We have 11 films that contain calcium. We want one with a minimum direct gap of 4.0 eV, give or take 0.1 eV. Each candidate is calculated in turn with PBEsol in Quantum ESPRESSO 7.5.

The mean nearest-neighbour distance of every candidate is known from earlier calculations. Here they are.

| candidate | crystal structure | film | mean nearest-neighbour distance (Å) |
|---|---|---|---|
| SrCa3O4(11-20) | R-3m | 6.9 Å | 2.24 |
| CaAl2O4(010) | P2_1/m | 7.5 Å | 1.93 |
| CaZnF4(010) | Cmmm | 3.5 Å | 2.09 |
| CaZn2Sb2(0001) | – | 8 Å, Zn at the surface | 2.81 |
| CaLiP(10-10) | P-62m | 12.0 Å | 2.67 |
| CaMgO4(001) | P2_1/c | 5.2 Å | 1.72 |
| Ba2CaB2O6(100) | C2/m | 4.2 Å | 1.70 |
| CaCdS2O8(010) | Amm2 | 6.9 Å | 1.62 |
| CaMgO2(10-10) | R-3m | 5.5 Å | 2.02 |
| SrCaPCl(110) | P4/mmm | 9.1 Å | 2.85 |
| CaSb2O6(11-20) | P-31m | 5.3 Å | 1.96 |

Among films that contain calcium, a larger mean nearest-neighbour distance mostly goes with a smaller minimum direct gap. Earlier results show this. It guides which candidate to try next.

Starting with CaZnF4(010), we obtain 3.6 eV.

We are below the target. We pick a crystal with a smaller mean nearest-neighbour distance. That is CaSb2O6(11-20), with 1.96 Å, and it gives 1.9 eV.

This goes against the rule of thumb: CaSb2O6(11-20) lies further from the target. The mean nearest-neighbour distance alone does not decide the outcome. We go on. We are below the target. We pick a crystal with a smaller mean nearest-neighbour distance. That is CaCdS2O8(010), with 1.62 Å, and it gives 3.9 eV.

The target was 4.0 eV. This crystal meets it, so the search stops here.